## Searching crystals of space group I2_12_12_1 for a crystal with a given longitudinal speed of sound

Which of 11 crystals of space group I2_12_12_1 has a longitudinal speed of sound of 3.835 km/s, within 0.090 km/s? We calculate the longitudinal speed of sound one candidate at a time with PET-OMAD-S in UPET 0.3.1. The candidates and their volumes per atom, known from earlier calculations, appear in the table.

```
candidate  volume per atom (Å³)
ZnSiAsP                    20.0
MgSiAsP                    22.0
AlGaAsP                    21.5
ZnPbAsP                    24.8
MgGeAsP                    23.2
ZrTaV4                     15.3
AlGaSbAs                   25.6
SiGeSnN4                   11.8
SiGePbN4                   12.4
GeSeS                      24.9
AlGaBiAs                   26.9
```

The search relies on earlier results for crystals of space group I2_12_12_1, in which a larger volume per atom mostly comes with a lower longitudinal speed of sound.

We start with ZrTaV4, which gives 4.561 km/s. The result is too high, so we move to a crystal with a larger volume per atom: AlGaAsP, with 21.5 Å³. It gives 5.688 km/s. AlGaAsP does not follow the rule of thumb: its result moves away from the target. Other factors besides volume per atom play a part, and we keep searching. We are above the target and move to a larger volume per atom: AlGaBiAs, at 26.9 Å³, yields 3.853 km/s. This is the crystal in question, and the search ends after three runs.